The question here is the pressure at which V2S5 (Cmmm) attains a lattice parameter b of 14.72 Å, within 0.01 Å, and it is answered by calculations with PBE in VASP. Runs could be performed at 0, 0.5, 1 and 1.5 GPa and at no other settings.

The search begins at 0 GPa, which gives 14.76 Å.

The value so far was too high. Since pressure usually shortens the lattice parameters, the next run moved to 0.5 GPa, which gave 14.72 Å.

With 14.72 Å at 0.5 GPa, the search ends after two runs.